**What pressure brings HfVO4 (Cmmm) to the wanted volume per atom**

Problem: find the pressure for which the volume per atom of HfVO4 (Cmmm) is 11.37 Å³, within 0.02 Å³. Method: calculations with PET-OMat-S, carried out in UPET 0.3.1. Calculations can only be carried out at the following settings: 0, 2, 4 and 8 GPa.

A first run is made at 0 GPa, and it gives 11.53 Å³. The value so far is too high. Since pressure lowers the volume per atom, the next setting to try is 2 GPa, which gives 11.43 Å³. A straight line through the last two runs reaches the target at about 3.2 GPa. The nearest available setting is 4 GPa, which gives 11.33 Å³. No setting meets the target. The target of 11.37 Å³ falls between the results for 2 GPa and 4 GPa, two neighbouring settings, yet both miss it by more than the tolerance. The nearest result comes from 4 GPa, at 11.33 Å³, and a straight line between the two gives roughly 3.2 GPa.